**A search among crystals of space group P3m1 that contain tellurium for a target bulk modulus**

The aim is to identify which of 9 crystals of space group P3m1 that contain tellurium has a bulk modulus of 35.8 GPa, to within 0.6 GPa. The bulk modulus is calculated with MACE-MPA-0 in MACE, one candidate at a time.

The mean nearest-neighbour distance of each candidate is known from earlier calculations and is listed in the following table.

\begin{tabular}{lr}
\hline
candidate & mean nearest-neighbour distance (Å) \\
\hline
Mg3HgTe2SeS & 2.648 \\
Zn5BeTeS5 & 2.322 \\
Cd6TeSe4S & 2.687 \\
Hg6TeSe4S & 2.703 \\
Zn6TeSe4S & 2.472 \\
CdSiTeC & 2.122 \\
CdHg2Te3 & 2.879 \\
Mg8Hg4TeSe4S7 & 2.547 \\
MgZn2CdTe4 & 2.748 \\
\hline
\end{tabular}

Among crystals of space group P3m1 that contain tellurium, a larger mean nearest-neighbour distance has generally been found to accompany a lower bulk modulus in earlier results. The selection of candidates is guided accordingly.

1. For CdSiTeC, the first crystal considered, the bulk modulus comes out as 50.8 GPa.
2. This value is too high, so a crystal with a larger mean nearest-neighbour distance is considered next: Zn6TeSe4S, whose mean nearest-neighbour distance is 2.472 Å. It gives 55.0 GPa.
3. With Zn6TeSe4S, the result diverged from the target in spite of the rule of thumb, which suggests that more than the mean nearest-neighbour distance is involved. To lower the result, a candidate with a larger mean nearest-neighbour distance is selected, namely CdHg2Te3 (2.879 Å). It yields 35.9 GPa.

The result matches the target of 35.8 GPa within the tolerance, so this crystal is identified as the one sought.